You wanted to know which of the 11 crystals that contain niobium has a density of 5.980 g/cm³, within 0.200 g/cm³. Since the density has to be calculated for one candidate at a time, I ran them one after another with PBEsol+D4 in GPAW 26.7.0.

The mean atomic mass was known beforehand for all candidates, and I have listed it in the table below.

| candidate | structure | mean atomic mass (u) |
|---|---|---|
| Ti3Nb | Cu3Au type | 59.13 |
| Nb3In | Pm-3n | 98.38 |
| NbRh | P4/mmm | 97.91 |
| NbC | rock salt | 52.46 |
| SrNbO3 | cubic perovskite | 45.70 |
| NbRu | CsCl type | 96.99 |
| NbRu3 | Cu3Au type | 99.03 |
| Nb3Sn | Pm-3n | 99.36 |
| TiNb | Cmmm | 70.39 |
| NbRu | Cmmm | 96.99 |
| NbW | Cmmm | 138.37 |

For crystals that contain niobium, earlier results show the mean atomic mass and density mostly rise together: where the mean atomic mass is higher, the density is mostly higher as well. That guided the choice.

I started with TiNb, whose density came out at 6.990 g/cm³.

Since the result was above the target, I moved to Ti3Nb, with a lower mean atomic mass of 59.13 u, and got 5.872 g/cm³.

That matches 5.980 g/cm³, so this crystal is the one the search was after.